Searching crystals that contain nitrogen for a given electronic permittivity

Which of 8 crystals that contain nitrogen has an electronic permittivity of 5.25, within 0.02? The electronic permittivity is calculated for one candidate at a time with PBEsol+D3(BJ) in VASP 6.6.1. The structures used here come from an earlier relaxation with PBE. The band gap of each candidate has been calculated before. The table that follows reports these results.

```
candidate	structure	band gap (eV)
AlBN2	P-4m2	2.915
Al3BN4	P-43m	3.228
GaAlN2	P3m1	2.387
BN	zinc blende	4.271
Si3N4	Fd-3m	3.210
AlB3N4	P-43m	3.435
AlN	zinc blende	3.176
Si3N4	P6_3/m	4.106
```

Among crystals that contain nitrogen, a larger band gap has in earlier results mostly gone together with a lower electronic permittivity. The search draws on this tendency.

We begin with BN, which gives 4.64. The value lies below the target. A smaller band gap is called for, and AlN, at 3.176 eV, gives 4.67. The result falls short of the target. We therefore turn to GaAlN2, whose band gap of 2.387 eV is smaller. Its value is 5.24. This meets the target of 5.25 within the tolerance. The crystal sought has been found after three runs.